# Determination of the pressure that sets the volume per atom of Hf2TeSe2S (P3m1)

Calculations with PBE+D3(BJ) in GPAW determine which pressure brings the volume per atom of Hf2TeSe2S (P3m1) to 24.34 Å³, within 0.07 Å³. For this search, runs are limited to 0, 0.5, 1, 1.5 and 2 GPa.

Starting point: 0 GPa, with a result of 24.53 Å³. With the result too high, the search turns to the side indicated by physics: pressure lowers the volume per atom. Accordingly, 1 GPa is run next and returns 23.87 Å³.

Fitting a straight line to the last two results puts the target near 0.29 GPa. The run is made at 0.5 GPa, the nearest available setting, and gives 24.18 Å³. Neither 0 GPa nor 0.5 GPa reaches the tolerance, although the target of 24.34 Å³ lies between their results and the two settings are neighbours. The search therefore ends without a match. Closest: 0.5 GPa, with 24.18 Å³. By linear interpolation, the target would be reached at about 0.27 GPa.